A search over crystals that contain tantalum for a given mean nearest-neighbour distance

Among 11 crystals that contain tantalum, I looked for one with a mean nearest-neighbour distance of 1.977 Å to within 0.030 Å. The calculations were done with AM05 in VASP, one candidate at a time. We already know the mean atomic mass of all the candidates. They are listed here:

\begin{tabular}{lrr}
\hline
candidate & structure & mean atomic mass (u) \\
\hline
TaN & P-62m & 97.48 \\
TaNb2N3 & P-62m & 68.13 \\
TaNb3W4 & Cmmm & 149.38 \\
TaAlIr2 & P4/mmm & 148.09 \\
LiTaO3 & R-3c & 47.18 \\
TaNbIrRu5 & Pmm2 & 121.43 \\
TaVO5 & I4mm & 44.56 \\
TaAs & P-62m & 127.94 \\
Ta2AsP & Cm & 116.95 \\
Ta3Co3Si2Ge & P-6 & 94.27 \\
Ti3Ta2Nb3C4 & P3m1 & 69.36 \\
\hline
\end{tabular}

For crystals that contain tantalum, earlier results suggest that the mean atomic mass and the mean nearest-neighbour distance mostly rise together: a higher mean atomic mass tends to mean a larger mean nearest-neighbour distance. I chose the candidates with this in mind.

1. The first calculation, for TaAs, gave 2.509 Å.
2. That is too high, so the next candidate has a lower mean atomic mass: TaNb2N3, with 68.13 u. It gave 2.209 Å.
3. The value is too high, so the next choice was TaVO5, whose mean atomic mass is lower at 44.56 u. It came out at 1.804 Å.
4. The linear estimate from the last two results is a mean atomic mass of about 54.63 u. The remaining candidate nearest to that is LiTaO3, at 47.18 u, and it gave 1.984 Å.

That matches the target of 1.977 Å within the tolerance, so this is the crystal I was looking for. It took four runs to find it.